Calculations with MACE-MPA-0 in MACE were performed for one candidate at a time, to identify which of 10 crystals that contain titanium has a volume per atom of 16.645 Å³ within 0.300 Å³. Each candidate is listed below with its mean atomic mass, which was available before the search.

| candidate | mean atomic mass (u) |
|---|---|
| Ti2NbO6 (P-3m1) | 31.6 |
| Ti4Al3Ga (Pmmm) | 42.8 |
| HfTi4Nb2N7 (R3m) | 46.7 |
| TiNi4GeO8 (F-43m) | 34.5 |
| ZrTi2GeO8 (I-42m) | 32.3 |
| ZrTi2Si2 (I4/mmm) | 48.6 |
| BaSrTiMnO6 (Pmmm) | 42.4 |
| Ba2ZrTiO6 (Fm-3m) | 51.0 |
| Sr3HfTi2O9 (P-3m1) | 45.4 |
| HfTiSiGe (P2_1/m) | 81.8 |

Within crystals that contain titanium, earlier results link a higher mean atomic mass to a larger volume per atom in most cases. The candidates were chosen on this basis.

For ZrTi2GeO8, the first candidate, the calculated volume per atom is 10.645 Å³. The value lies below the target. Ba2ZrTiO6, whose mean atomic mass is higher at 51.0 u, was calculated next and gives 14.216 Å³. This is below the target, so a crystal with a higher mean atomic mass was chosen next: HfTiSiGe, whose mean atomic mass is 81.8 u. It gives 16.557 Å³. This crystal is the one sought, and the search ends after three runs.